### Candidates among crystals of space group P4/mmm with a prescribed mean nearest-neighbour distance

Here the aim was a mean nearest-neighbour distance of 2.4810 Å, within 0.0200 Å, among 10 crystals of space group P4/mmm. Each candidate was calculated in turn at the SevenNet-l3i5 level in SevenNet.

Known values of the mean atomic mass for all candidates are given in the following table.

```
candidate,mean atomic mass (u)
KLaTi2O6,36.97
Ca2NbBiO6,47.80
CoPt,127.01
Sr2TiTaSe6,87.79
Ba2SrNb3O9,52.33
Ba2MnCdO4,63.25
Sc2TiAlO6,26.08
Ba2TaSnO6,67.03
La2TiRuO6,52.28
CaTaNO2,53.41
```

Earlier results for crystals of space group P4/mmm show that those with a higher mean atomic mass mostly have a larger mean nearest-neighbour distance, and this trend guided the choice of candidates.

1. Starting with CaTaNO2, we obtain a mean nearest-neighbour distance of 2.1736 Å.
2. Being too low, the value calls for a higher mean atomic mass. For Sr2TiTaSe6, with 87.79 u, the result is 2.7083 Å.
3. Following the linear estimate of about 73.18 u for the mean atomic mass, the next candidate was Ba2TaSnO6 (67.03 u), which yields 2.2406 Å.

With the results in hand and the search rule applied, the wanted crystal is expected to have a mean atomic mass between 67.03 u and 87.79 u. Among the candidates not yet tried, none lies in that range, and the search therefore ends here. The closest value was found for Sr2TiTaSe6, namely 2.7083 Å.